Determination of the biaxial strain in the (001) plane at which La2YAl3O9 (Cmmm) attains a specified density

Which biaxial strain in the (001) plane gives La2YAl3O9 (Cmmm) a density of 5.978 g/cm³, to a tolerance of 0.010 g/cm³? Runs with MACE-MPA-0 in MACE settle the question. The settings open to calculation are restricted to 0, +1, +2 and +3 %.

The initial run is made at +3 % and gives 5.825 g/cm³.
It is known that stretching a crystal usually lowers its density. With the current value too low, the appropriate next setting is therefore +2 %, giving 5.900 g/cm³.
From the last two runs, a linear estimate puts the target at about +1.0 %. At +1 %, the nearest setting to this, the result is 5.975 g/cm³.
The target of 5.978 g/cm³ is met at +1 %, with 5.975 g/cm³, after three runs.